This section reports on a search among 12 crystals that contain silicon for one with a transverse speed of sound of 1.0 km/s, with a tolerance of 0.1 km/s. Each candidate is calculated in turn with PBE in VASP 6.6.1.

The mean atomic mass of each candidate is already known and is listed in the following table.

```
candidate,mean atomic mass (u)
GeSiC2 (P-4m2),31.2
CaMgSi (half-Heusler),30.8
Pt2SiGe (P4/mmm),122.7
SiC7 (P-43m),14.0
CoSi2 (I4/mmm),38.4
SiGe7 (P-43m),67.1
NiRuSi2 (P2_1),54.0
CoMoSi (half-Heusler),61.0
Fe3Si (Fm-3m),48.9
SiS2 (I-42d),30.7
Si5SnC6 (Cm),27.6
SiSnN2O (Cc),38.2
```

Within crystals that contain silicon, earlier results suggest that the transverse speed of sound is mostly lower where the mean atomic mass is higher. The candidates are chosen with this in mind.

The first candidate is CoSi2, whose transverse speed of sound comes out as 3.7 km/s.

The last result is too high, so a crystal with a higher mean atomic mass was taken next: SiGe7, with a mean atomic mass of 67.1 u. It gave 3.1 km/s.

The result lies above the target. Accordingly, Pt2SiGe was selected, whose mean atomic mass of 122.7 u is higher. Its calculation yielded 1.1 km/s.

The calculation for Pt2SiGe gave 1.1 km/s, which meets the target. This completes the search after three runs.